Biaxial strain in the (100) plane as a route to a target volume per atom in Si2GeO6 (C222)

For Si2GeO6 (C222), the aim is a volume per atom of 15.039 Å³, within 0.030 Å³, and the biaxial strain in the (100) plane needed for it is sought through calculations with MACE-MPA-0 in MACE. Runs could be performed at 0, +1.2, +2.4 and +3.6 % and at no other settings.

The search begins at 0 %, which gives 14.835 Å³. Here the value was too low, and stretching a crystal usually gives it more volume. The next setting chosen on that basis was +2.4 %, giving 15.210 Å³. On a straight line through the two latest results, the target falls at about +1.3 %, and the run at +1.2 %, the nearest available setting, gives 15.023 Å³. The result falls within the tolerance, which concluded the search.

Listed below, in order of execution, are all the runs discussed so far.

```
strain (%)  volume per atom (Å³)
0                         14.835
2.4                       15.210
1.2                       15.023
```